My aim is a crystal among 11 crystals that contain aluminium with an effective hole mass of 0.31 mₑ, give or take 0.04 mₑ. I run r2SCAN calculations in VASP for one candidate after another. Before choosing, I collected the band gap of each candidate from earlier calculations, as shown in the following table.

| candidate | structure | band gap (eV) |
|---|---|---|
| AlIn6As6P | Cm | 0.46 |
| Sc5AlN6 | R32 | 1.04 |
| AlIn3Sb2P2 | Cmm2 | 0.44 |
| ZrHfAl4O10 | Amm2 | 5.41 |
| Al5In3P8 | P3m1 | 1.55 |
| AlB2Sb3 | Imm2 | 0.41 |
| AlInB2P4 | Amm2 | 0.66 |
| La2Sc8AlInN12 | C2/m | 0.99 |
| AlGa3SbAs3 | Cm | 0.80 |
| Y3Al2BN6 | P3m1 | 2.04 |
| Al2GaAsP2 | I-4m2 | 1.85 |

To choose the next candidate, I relied on earlier results for crystals that contain aluminium: in these, a larger band gap mostly comes with a larger effective hole mass. Starting with La2Sc8AlInN12, I get 0.51 mₑ for the effective hole mass. The value is above the target. I therefore chose AlIn3Sb2P2, with its smaller band gap of 0.44 eV, and got 0.14 mₑ. Drawing a straight line through the two latest results suggests a band gap of roughly 0.69 eV. The closest remaining crystal is AlInB2P4, at 0.66 eV, which yields 0.30 mₑ. This is the crystal I was looking for, so the search ends after three runs.